Screening crystals that contain gallium for a target band gap

The goal was to identify which of 13 crystals that contain gallium has a band gap of 1.848 eV to within 0.100 eV. For this purpose, the band gap was calculated with LDA in CP2K 2026.2, one candidate after another. The crystal structures used in these calculations had been relaxed beforehand with PBE. The known values of the mean atomic mass for the candidates are collected in the following table.

```
candidate,structure,mean atomic mass (u)
Sc6Ga2InN9,P-31m,36.11
Sc4Ga3BN8,Pm,31.99
AlGa3In4PN7,Pm,51.53
GaAlAs2,P-4m2,61.64
AlGaO3,R3c,28.94
Al3Ga5N8,Cm,33.85
GaHg,P2_13,135.16
Al2GaN3,P3m1,27.62
Sc3GaN4,Pmm2,32.58
GaMo6As,Pm-3,90.04
YGaIn2N4,Pmm2,55.54
MnGa,P2_13,62.33
GaAlP2,P3m1,39.66
```

Among crystals that contain gallium, earlier results indicate that a higher mean atomic mass is mostly accompanied by a smaller band gap. This relation was used to select the next candidate.

For the first candidate, AlGaO3, we obtain a band gap of 3.459 eV. This is above the target, so we turned to a crystal with a higher mean atomic mass, namely MnGa (62.33 u), which gives 0.000 eV. A straight line through the last two results puts the target at a mean atomic mass of about 44.49 u. Of the candidates left, GaAlP2 comes nearest, with 39.66 u. It gives 1.341 eV. Going by a linear estimate through the last two results, the target lies at a mean atomic mass near 31.09 u. Among the remaining crystals, Sc4Ga3BN8 is closest with 31.99 u, and it gives 1.894 eV. The crystal thus meets the target of 1.848 eV within the tolerance and is the one the search was aimed at.